Which of the crystals that contain zirconium has the wanted formation energy?

We look for a crystal with a formation energy of −0.905 eV/atom, within 0.090 eV/atom. There are 11 crystals that contain zirconium to choose from. Each candidate is calculated on its own, with LDA in CP2K.

For every candidate, the mean atomic mass is known in advance. Here it is.

```
candidate   structure  mean atomic mass (u)
ZrTi2N           Cmmm                  50.2
ZrTiCo2Sb2      P-4m2                  83.4
ZrTiS4          P-3m1                  44.6
ZrTiCo2As2      P-4m2                  67.8
Zr3Si3N8           Pm                  33.6
MgZrB2O6          R-3                  23.3
ZrTiGe2O6        I4mm                  38.0
ZrTe2            Cmce                 115.5
ZrGe3O8          C2/m                  36.4
Zr2TiO6         P-3m1                  36.3
ZrTe5            Cmcm                 121.5
```

We use a trend from earlier results. In crystals that contain zirconium, a higher mean atomic mass usually comes with a higher formation energy.

1. The search begins with ZrTi2N, which gives −1.274 eV/atom.
2. Too low. We move to a higher mean atomic mass and choose ZrTiCo2Sb2, whose mean atomic mass is 83.4 u. The result is −0.725 eV/atom.
3. From the last two points, a straight line suggests a mean atomic mass near 72.5 u. We take ZrTiCo2As2, which has 67.8 u. The result is −0.932 eV/atom.

This value is close enough to −0.905 eV/atom. We have found our crystal.